Which of 11 crystals that contain molybdenum has a Young's modulus of 501 GPa, within 10 GPa? We calculate the Young's modulus for one candidate at a time, using PBEsol in SIESTA.

We already have the formation energy for each candidate from earlier calculations. Here they are.

```
candidate	formation energy (eV/atom)
Re3MoO12 (Im-3m)	-1.84
VMo (CsCl type)	-0.13
TaMo (Cmmm)	-0.10
TaMo3C4 (Pm-3m)	-0.14
TiMoN2 (P-6m2)	-1.48
Hf3MoC4 (Pm-3m)	-0.75
TaW2Mo (Pmmm)	-0.11
TiMoN2 (P-3m1)	-1.40
AlOs2Mo (Heusler)	-0.14
VMoC2 (P4/mmm)	-0.26
HfMoN2 (P-3m1)	-1.26
```

Among crystals that contain molybdenum, a higher formation energy mostly goes with a lower Young's modulus. This is known from earlier results. It guided my choice. First we calculate AlOs2Mo. It gives 321 GPa. The value is too low, so the next crystal needs a lower formation energy. We try HfMoN2 (-1.26 eV/atom) and get 507 GPa. That matches the target of 501 GPa within the tolerance. The search ends with this crystal.